The band gap of C (diamond) was calculated with VASP at the PBE level for several values of the biaxial strain in the (001) plane, until a value of 4.085 eV was reached within 0.010 eV. Runs can be performed only at the settings -1.5, -1, -0.5 and 0 %, and no intermediate values are accessible.

At 0 %, a value of 4.117 eV was obtained. The first run sat at the edge of the available settings and exceeded the target. The search therefore moved inward to -0.5 %, where the result was 4.056 eV. No setting was found that meets the tolerance. The results for -0.5 % and 0 %, two neighbouring settings, lie on either side of 4.085 eV. With 4.056 eV, -0.5 % comes closest. Interpolating linearly between the two results gives an estimate of about -0.26 %.